Searching among crystals that contain titanium for a crystal with a chosen density of states near the Fermi level

The aim is to find which of 9 crystals that contain titanium has a density of states near the Fermi level of 0.505 states/eV per atom, within 0.040 states/eV per atom, calculating one candidate at a time with PBE in Quantum ESPRESSO.

From earlier calculations, volume per atom is already known for each candidate:

```
candidate          volume per atom (Å³)
HfTiSi2 (Pmc2_1)                  16.16
Ti4ZnGeC2 (P-6m2)                 13.66
Ca2TiTaO6 (I4/m)                  12.08
TiRh (P4/mmm)                     15.00
TiGe2 (I4/mmm)                    16.43
Ti2CuAg (P4/mmm)                  15.76
TiIn (CsCl type)                  19.37
HfTiGe2 (Cmmm)                    17.65
Zr4TiN5 (C2/m)                    11.66
```

The choice of candidates draws on earlier results for crystals that contain titanium, in which those with a larger volume per atom mostly show a higher density of states near the Fermi level. The search begins with Ca2TiTaO6, which gives 0.262 states/eV per atom. Too low. Next is Ti4ZnGeC2, whose volume per atom of 13.66 Å³ is larger, with a result of 0.493 states/eV per atom. That matches 0.505 states/eV per atom closely enough, so the search stops after two runs.